For Li2ZnCdP2 (P-4m2), we search for the share of Li replaced by Pb that gives a lattice parameter a of 4.32 Å within 0.01 Å, calculating each setting with WC in SIESTA. Keep in mind that calculations are available only at 0, 6.25, 12.5 and 25 %, so the answer has to be one of these settings.

The calculation at 6.25 % comes out at 4.21 Å. The value is below the target. With only one point we cannot yet tell the direction, so we try 25 %, which gives 4.34 Å. The target lies between the results at 6.25 % and 25 %, so we try 12.5 %, which lies between them. It gives 4.28 Å. There is no setting that works. The target of 4.32 Å falls between the results of the neighbouring settings 12.5 % and 25 %, and neither result is close enough. We take 25 %, the closer of the two, which gives 4.34 Å. Connecting the two results with a straight line, the target is reached at about 20.8 %.